We look for a crystal with a Debye temperature of 414.4 K, within 10.0 K. There are 10 crystals of space group P4/mmm to choose from. Each candidate is calculated on its own, with PET-OMat-S in UPET 0.3.1.

The table below lists the known mean atomic mass of each candidate.

```
candidate  mean atomic mass (u)
NbCo2Rh                   78.42
CsYZr2O6                  50.03
BaHfTi2O6                 50.75
FeRuSi4                   44.88
Fe3Co4Pt                  74.79
Fe6RuGe                   63.60
ZrTiN2                    41.78
MnGa2                     64.79
La2CuAu                  134.58
MnCoNi6                   58.25
```

For crystals of space group P4/mmm, earlier results show that a higher mean atomic mass mostly goes with a lower Debye temperature. We use this to pick the next candidate. First we calculate CsYZr2O6. Its Debye temperature is 477.1 K. The result is too high. Next comes a crystal with a higher mean atomic mass. We take MnGa2 (64.79 u) and get 417.6 K. MnGa2 meets the target with 417.6 K. We needed two runs in total.